# ZrSiC2 (R3m): choosing the thickness of a film with (11-20) faces to obtain a given surface energy

We seek the thickness of a film with (11-20) faces at which ZrSiC2 (R3m) attains a surface energy of 1.529 J/m², within 0.020 J/m², using PBEsol calculations in VASP. Calculations are, however, available only at 4.9, 6.6, 8.2 and 9.9 Å, so the answer must be drawn from these settings alone.

The calculation at 4.9 Å returns 1.757 J/m².

At the extreme setting tried first, the value came out too high. This leaves only the settings on one side of it, and of these 8.2 Å is the next to be tried, yielding 1.451 J/m².

With the target enclosed by the runs at 4.9 Å and 8.2 Å, the calculation is repeated at 6.6 Å, which gives 1.517 J/m².

The result lies within the tolerance, so no further runs are needed.